Finding the strain along [010] under uniaxial stress at which ZrHfN2 (C2/m) reaches a target volume per atom

Which strain along [010] under uniaxial stress gives ZrHfN2 (C2/m) a volume per atom of 11.84 Å³, allowing 0.01 Å³? The answer comes from calculations with PBE, run in the unnamed code. Runs can only be done at -3.6, -2.4, -1.2 and 0 %. Nothing in between is available.

The first run, at 0 %, gives 11.95 Å³.

So far the result is too high. It is known that stretching a crystal usually gives it more volume. This points to -2.4 % as the next setting, and it gives 11.82 Å³.

Between -2.4 % and 0 % the value crosses the target, so -1.2 % is tried next, giving 11.88 Å³.

Between the neighbouring settings -2.4 % and -1.2 % the result passes 11.84 Å³, yet neither lands within the tolerance. -2.4 % is nearer, at 11.82 Å³. By straight-line interpolation, the target would be reached at about -2.0 %.